The effective electron mass of crystals that contain tin and a search for a chosen value

My aim was to find a crystal among 15 crystals that contain tin with an effective electron mass of 0.40 mₑ, allowing a deviation of 0.02 mₑ. Each candidate was calculated separately with r2SCAN in GPAW. Earlier calculations give the minimum direct gap for every candidate. I list them below.

| candidate | structure | minimum direct gap (eV) |
|---|---|---|
| Hf2GeSnO8 | Cm | 3.44 |
| TiSnS4 | Imma | 0.30 |
| Ga2SnTe | I-42d | 0.35 |
| MgCdSnO3 | Pmm2 | 1.14 |
| HfSi2SnO8 | Immm | 3.45 |
| ZrSnO4 | C2 | 3.36 |
| Si2Ge3SnN8 | Pm | 2.84 |
| Li2CdSnS4 | I-42m | 2.38 |
| SnSiO4 | P-6m2 | 3.60 |
| SnSO3 | P2_1/m | 3.29 |
| Cs2SnCl6 | Fm-3m | 3.20 |
| Si2SnO6 | C2/c | 4.20 |
| CdSnO2 | P2_1/m | 1.27 |
| Ti2SnPb3O9 | Pmm2 | 2.51 |
| SnSiO4 | P2_1/c | 2.98 |

My choice was guided by a trend in earlier results for crystals that contain tin: those with a larger minimum direct gap mostly also have a larger effective electron mass. My first calculation was for SnSiO4 (P-6m2), with a result of 0.58 mₑ. To bring the result down, I went to Ti2SnPb3O9, which has a smaller minimum direct gap (2.51 eV). Its result was 0.67 mₑ. The result for Ti2SnPb3O9 moved away from the target, against the rule of thumb, so the minimum direct gap is clearly not all that matters. I continued the search anyway. Since the result was above the target, I moved to a smaller minimum direct gap and tried MgCdSnO3 (1.14 eV), which gave 0.40 mₑ. This crystal is the one I was looking for, so the search ended there.